# Picking one of the crystals of space group P4mm by its minimum direct gap

Using r2SCAN in VASP 6.6.1, I went through 16 crystals of space group P4mm one at a time to find one with a minimum direct gap of 0.6 eV, allowing 0.1 eV. Values of formation energy for all candidates were available from earlier calculations, as follows:

```json
[
  {"candidate": "Ba2HfTiO6", "formation energy (eV/atom)": -3.602},
  {"candidate": "Rb2Mg2SbP", "formation energy (eV/atom)": -0.725},
  {"candidate": "Sc2GaInN4", "formation energy (eV/atom)": -1.088},
  {"candidate": "SrZn2AsP", "formation energy (eV/atom)": -0.697},
  {"candidate": "CsTlICl", "formation energy (eV/atom)": -1.526},
  {"candidate": "Ba3HfTi2O9", "formation energy (eV/atom)": -3.541},
  {"candidate": "Sr2ZrHfO6", "formation energy (eV/atom)": -3.657},
  {"candidate": "MgZrO3", "formation energy (eV/atom)": -3.074},
  {"candidate": "ZrTiGe2O6", "formation energy (eV/atom)": -2.384},
  {"candidate": "MgZnO2", "formation energy (eV/atom)": -2.300},
  {"candidate": "LaAg2SbSe2O2", "formation energy (eV/atom)": -1.422},
  {"candidate": "TiPbS3", "formation energy (eV/atom)": -1.061},
  {"candidate": "YScIn2N4", "formation energy (eV/atom)": -1.003},
  {"candidate": "Ti2SnPbO6", "formation energy (eV/atom)": -2.544},
  {"candidate": "Sc2AlInN4", "formation energy (eV/atom)": -1.335},
  {"candidate": "SrTi2SnO6", "formation energy (eV/atom)": -2.944}
]
```

Among crystals of space group P4mm, earlier results showed formation energy and minimum direct gap mostly moving in opposite directions: a higher formation energy usually meant a smaller minimum direct gap. This guided the choice. The first candidate was MgZnO2, and its minimum direct gap came out as 3.7 eV. That was too high, so I took a crystal with a higher formation energy next: SrZn2AsP, with a formation energy of −0.697 eV/atom. It gave 0.6 eV. That was within the tolerance of the target, so this crystal was the one I was looking for.